At what share of P replaced by As does AlP (zinc blende) reach a maximum zone-centre vibration frequency of 430.2 cm⁻¹, within 3.0 cm⁻¹? To find out, I run calculations with LDA in GPAW. The calculations can be set up at 0, 25, 50, 75 and 100 %, and at no other settings.

The first run, at 50 %, gives 420.1 cm⁻¹. The value is too low, but one point does not show the direction. I try 100 % next, which gives 389.4 cm⁻¹. From the last two runs, a linear estimate gives 34 %. The closest setting available is 25 %, and it gives 430.3 cm⁻¹. The result is within the tolerance, so no further runs are needed. The search took three runs in total.